Which biaxial strain in the (0001) plane brings the band gap of Ga2In2Se3S (P3m1) to 1.145 eV, within 0.040 eV? SCAN calculations in VASP 6.6.1 give the answer. All crystal structures had been relaxed with another method, r2SCAN+D3(BJ), before these runs. Runs are possible only at -2, -1, 0, +1 and +2 %.

First run at −2 %: 1.358 eV.

Because the first run already sits at the end of the available range and its result is too high, the search continues on the one remaining side with 0 %, which yields 0.962 eV.

Drawing a straight line through the last two results puts the target near −0.9 %. The closest available setting is −1 %, which gives 1.147 eV.

This meets the target of 1.145 eV within tolerance, and no further runs are needed.